Out of 13 crystals that contain lanthanum, we wanted the one whose elastic constant C11 is 198.42 GPa, give or take 9.00 GPa. Each candidate was calculated in turn with SevenNet-l3i5, using SevenNet 0.13.0.

The table below lists the mean nearest-neighbour distance for each candidate, as known from earlier calculations.

```json
[
  {"candidate": "CaLaAlO4", "structure": "I4mm", "mean nearest-neighbour distance (Å)": 2.07},
  {"candidate": "LaTiAl2O6", "structure": "P4/mmm", "mean nearest-neighbour distance (Å)": 1.99},
  {"candidate": "LaFe2RuO6", "structure": "R3", "mean nearest-neighbour distance (Å)": 2.04},
  {"candidate": "CsLaBi2O7", "structure": "P4/mmm", "mean nearest-neighbour distance (Å)": 2.26},
  {"candidate": "LaMg7", "structure": "P4/mmm", "mean nearest-neighbour distance (Å)": 3.19},
  {"candidate": "LaNbSi2O8", "structure": "I-4m2", "mean nearest-neighbour distance (Å)": 1.75},
  {"candidate": "LaNbO3", "structure": "cubic perovskite", "mean nearest-neighbour distance (Å)": 2.22},
  {"candidate": "LaLuO3", "structure": "P3m1", "mean nearest-neighbour distance (Å)": 2.29},
  {"candidate": "Ca2LaRuO6", "structure": "R-3", "mean nearest-neighbour distance (Å)": 2.11},
  {"candidate": "LaYCu2Sb4", "structure": "P4mm", "mean nearest-neighbour distance (Å)": 2.92},
  {"candidate": "LaLuAl2O6", "structure": "Fm-3m", "mean nearest-neighbour distance (Å)": 2.03},
  {"candidate": "La2LuScO6", "structure": "P-6m2", "mean nearest-neighbour distance (Å)": 2.18},
  {"candidate": "La6ZnSiC2", "structure": "P4/mmm", "mean nearest-neighbour distance (Å)": 2.78}
]
```

A helpful pattern from earlier work on crystals that contain lanthanum is that those with a larger mean nearest-neighbour distance mostly have a lower elastic constant C11. We can use that to decide which candidate to try.

Starting with LaNbSi2O8, the calculated elastic constant C11 is 279.96 GPa.

Too high, so the next choice is a crystal whose mean nearest-neighbour distance is larger. That is Ca2LaRuO6, at 2.11 Å, and it comes out at 216.01 GPa.

A linear estimate from the last two runs gives a mean nearest-neighbour distance of roughly 2.21 Å. The nearest crystal still available is LaNbO3 (2.22 Å), with a result of 359.21 GPa.

The result for LaNbO3 moved away from the target, against the rule of thumb, so the mean nearest-neighbour distance is not all that counts. The search goes on. Being too high, the result points towards a larger mean nearest-neighbour distance, so LaYCu2Sb4 is tried next. Its mean nearest-neighbour distance is 2.92 Å, and it yields 103.05 GPa.

The last two results, joined by a straight line, reach the target at a mean nearest-neighbour distance near 2.66 Å. La6ZnSiC2 is the nearest remaining candidate, at 2.78 Å, and comes out at 105.83 GPa.

Too low, so the next choice is a crystal whose mean nearest-neighbour distance is smaller. That is LaLuO3, at 2.29 Å, and it comes out at 191.54 GPa.

This crystal is the answer, since its result is within the tolerance of the target.